### Finding the share of Sn replaced by Ge at which SnF2 (P4_12_12) reaches a target band gap

For SnF2 (P4_12_12), we look for the share of Sn replaced by Ge that gives a band gap of 3.35 eV within 0.02 eV. Each run is a calculation with PBE in CP2K 2026.2. Only the settings 0, 25, 50 and 75 % can be used in the calculations.

At 25 %, the calculation yields 3.44 eV.

This lies above the target. A second run at 75 % is needed to establish the direction, and it gives 3.80 eV.

The value moved away from the target. The search therefore turns to 0 %, on the other side, which gives 3.35 eV.

This agrees with the target of 3.35 eV within the tolerance, which concludes the search after three runs.